# Finding the biaxial strain in the (0001) plane that gives GeC (wurtzite) a chosen c-axis lattice thermal conductivity at 300 K

For GeC (wurtzite), the question is at which biaxial strain in the (0001) plane the c-axis lattice thermal conductivity at 300 K reaches 204.89 W/(m K), within 3.00 W/(m K). Calculations with PET-OMAD-S+D3(BJ) in UPET answer it one run at a time. Only the following settings can be computed: -1, 0, +1 and +2 %.

Starting at 0 %, the calculation returns 241.86 W/(m K).
Since the result lies above the target and one run says nothing about the trend, a second run follows at +2 %. The result is 204.87 W/(m K).
That result lies within the tolerance, and the search ends here, after two runs.